Search over strain along [001] under uniaxial stress for a chosen band gap of V2ZnO6 (C2/m)

Using HSE06 in VASP, I searched for the strain along [001] under uniaxial stress at which V2ZnO6 (C2/m) has a band gap of 3.536 eV, to within 0.010 eV. The crystal structures were relaxed beforehand with r2SCAN, not with the method used here. The available runs cover -2, -1, 0, +1 and +2 % and nothing in between.

At +2 % the result is 3.743 eV. My first run used a setting at one end of the available range, and the value came out too high. That left only the settings on one side. I ran 0 % next, and it gave 3.627 eV.

A linear estimate gives about -1.6 %. The nearest available setting is -2 %, and there the value is 3.533 eV. That is close enough, so no further runs were needed.

Each run discussed in this entry appears in the following table, in the order it was made.

| strain (%) | band gap (eV) |
|---|---|
| 2 | 3.743 |
| 0 | 3.627 |
| -2 | 3.533 |